The task is to find which of 14 crystals of three elements has a band gap of 1.8 eV, within 0.2 eV. We calculate the band gap for one candidate at a time with PBE+D3(BJ) in CP2K. Before running these calculations, we relaxed all structures with PBEsol. We already know the mean atomic mass of all candidates. Here it is:

| candidate | structure | mean atomic mass (u) |
|---|---|---|
| B2SbP | R3m | 44 |
| AlGa2N3 | P3m1 | 35 |
| AlAuO2 | P3m1 | 64 |
| SrSnO3 | Imma | 51 |
| AlGa2Sb3 | P3m1 | 89 |
| Cu3Ag3Sn2 | Pm | 94 |
| GaIn2As3 | P3m1 | 87 |
| Ca2SiO4 | P2_1/c | 25 |
| MgZn3F8 | Immm | 31 |
| Cd2SeS | R-3m | 84 |
| NaAg4As2 | R-3m | 86 |
| AlGaO3 | C2/m | 29 |
| Al2AsP | Pmc2_1 | 40 |
| MgSnO3 | R32 | 38 |

We can use a trend from earlier results here. For crystals of three elements, those with a higher mean atomic mass mostly have a smaller band gap.

The first candidate is MgZn3F8, and its band gap comes out as 4.1 eV.

The value is above the target, so we go to a higher mean atomic mass. AlAuO2, with 64 u, gives 0.0 eV.

Fitting a straight line to the last two results gives a mean atomic mass of about 50 u. The best match left is SrSnO3 (51 u), which comes out at 1.9 eV.

That matches the target within the tolerance, and the search ends with this crystal.